### Finding the biaxial strain in the (0001) plane at which Zn3HgS4 (P3m1) reaches a set in-plane stress

The aim is to find the biaxial strain in the (0001) plane at which Zn3HgS4 (P3m1) has an in-plane stress of -2.86 GPa, to within 0.30 GPa. The runs use PBEsol in the unnamed plane-wave code. Only the settings -2, -1, +1 and +2 % are available, so the search is limited to these values.

We start at -1 % and get -1.30 GPa. So far the result is too high. We know that more stretching needs more tensile stress, so the next run uses -2 %. It gives -2.66 GPa. That result is close enough to the target of -2.86 GPa, and we stop after two runs.